Among 16 crystals that contain phosphorus, I searched for one with a volume per atom of 25.1 Å³, to within 0.6 Å³, calculating candidates one by one with PBE in CP2K. Each candidate is listed with its mean atomic mass, known beforehand.

```
candidate	structure	mean atomic mass (u)
Al4AsP2N	R3m	32.35
B4AsPN2	P1	22.14
Sr3P4	Fdd2	55.25
Y4P2O3	P-6m2	51.73
GaIn3As2P2	R3m	78.25
Ga2AsP	P3m1	61.34
GaAlP2	Cm	39.66
Ga4SbAs2P	Cm	72.68
Ga2In5As3P4	R3m	75.87
Al2Ni3P	R-3m	43.50
Ga2In3As2P3	Cm	72.67
Sn3P2N2	Pm	63.73
Ta3Nb3As2P4	Pmm2	91.28
LiZnP	half-Heusler	34.43
Ga2B2Sb2AsP	Pm	63.81
AlB3P2N2	P3m1	18.67
```

Earlier results for crystals that contain phosphorus show that those with a higher mean atomic mass mostly have a larger volume per atom. I use this to guide the choice. For AlB3P2N2, the first candidate, I get 10.3 Å³. The value falls short, so the next candidate is Ga2In5As3P4, with the higher mean atomic mass of 75.87 u. I get 26.4 Å³. The last two results define a straight line that reaches the target at a mean atomic mass of about 71.25 u. Of the candidates not yet calculated, Ga2In3As2P3 (72.67 u) is closest, and its result is 25.7 Å³. This is the crystal I was looking for.